Using rigid-ion Morse in LAMMPS, we searched for the biaxial strain in the (010) plane at which the mean nearest-neighbour distance of SnSiO4 (Cmmm) equalled 1.848 Å within 0.001 Å. Only 0, +0.5, +1 and +1.5 % were open to calculation, so the answer had to be chosen from among these values.

Starting at 0 %, we found 1.842 Å.
Given a value that was too low, and given that stretching a crystal usually moves its atoms apart, the search moved to +0.5 %. The calculation returned 1.848 Å.
With the result inside the tolerance around the target of 1.848 Å, the search finished after two runs.